## Adjusting the shear strain between [001] and [110] to reach a target minimum direct gap in CdS (zinc blende)

In this example, the shear strain between [001] and [110] is sought at which the minimum direct gap of CdS (zinc blende) reaches 1.179 eV, within 0.008 eV. The question is answered by calculations with PBE+D3 in SIESTA 5.4.2. For this question, the settings at which runs can be carried out are 0, +1.5, +3 and +4.5 %, and no others.

The search is started at 0 %, where 1.273 eV is obtained. The search was started at an extreme setting, and the result came out too high. Only one direction is left open. With +3 %, the next run yields 1.204 eV. A straight line through the last two runs reaches the target at about +4.1 %. The nearest setting available is +4.5 %, where 1.166 eV is obtained. Settings +3 % and +4.5 % are neighbours, and their results enclose the target, 1.179 eV. Neither of them is close enough, so the search ends without a match. The best result, 1.166 eV, is given by +4.5 %. By linear interpolation, the target would be reached at about +4.0 %.